Adjusting strain along [100] under uniaxial stress to reach a chosen mean nearest-neighbour distance in CdSbS2Br (C2/m)

For CdSbS2Br (C2/m), I searched for the strain along [100] under uniaxial stress that brings the mean nearest-neighbour distance to 2.5912 Å ± 0.0007 Å. All runs used PBEsol in the unnamed code. Calculations can be carried out at -3, -1.5, 0 and +1.5 % and at no other setting.

The first run, at 0 %, gave 2.5861 Å. The value is below the target. To find the direction, I tried +1.5 %, which gave 2.5822 Å. A straight line through the last two runs reaches the target at about -2.0 %. The nearest available setting is -1.5 %, which gave 2.5895 Å. The direction was right, the step too small. At -3 % I obtained 2.5928 Å. I found no setting that gives 2.5912 Å within the tolerance. The settings -3 % and -1.5 % are adjacent, and their results lie on either side of the target without reaching it. Of the two, -3 % comes closest with 2.5928 Å. Interpolating linearly, the target would be reached at about -2.3 %.